Looking through films with (100) faces for a set value of surface energy

We have 12 films with (100) faces and want the one whose surface energy is 0.246 J/m², give or take 0.060 J/m². Using PET-OMat-S+D3(BJ) in UPET 0.3.1, we compute the surface energy candidate by candidate.

From earlier calculations we already know the mean nearest-neighbour distance of each candidate:

| candidate | crystal structure | film | mean nearest-neighbour distance (Å) |
|---|---|---|---|
| AlIn4As5(100) | I-4m2 | 4.3 Å | 2.57 |
| MgSb2O6(100) | P4_2/mnm | 4.7 Å | 1.95 |
| Hg3Te2Se(100) | I-4m2 | 9.0 Å | 2.71 |
| TaNbP2(100) | Imm2 | 8.3 Å | 2.48 |
| Ga3SbAsP(100) | Imm2 | 8.1 Å | 2.44 |
| MgCd4TeS4(100) | I-4m2 | 8.6 Å | 2.51 |
| Al5Sb2P3(100) | I-4m2 | 8.1 Å | 2.41 |
| GeSnO4(100) | Cmmm | 6.5 Å | 1.91 |
| Ga3Fe(100) | P4_2/mnm | 15.4 Å | 2.38 |
| Ga3Sb2P(100) | Imm2 | 4.2 Å | 2.43 |
| In2AsN(100) | Pmn2_1 | 5.8 Å | 2.25 |
| Na3VO4(100) | I-42m | 10.0 Å | 1.93 |

Among films with (100) faces, a larger mean nearest-neighbour distance mostly goes with a lower surface energy, according to earlier results. That helps us pick the next candidate.

1. Starting with AlIn4As5(100), we get 0.606 J/m².
2. Too high, so we move to a larger mean nearest-neighbour distance and try Hg3Te2Se(100) (2.71 Å), which gives 0.258 J/m².

This crystal meets the target, and we stop after two runs.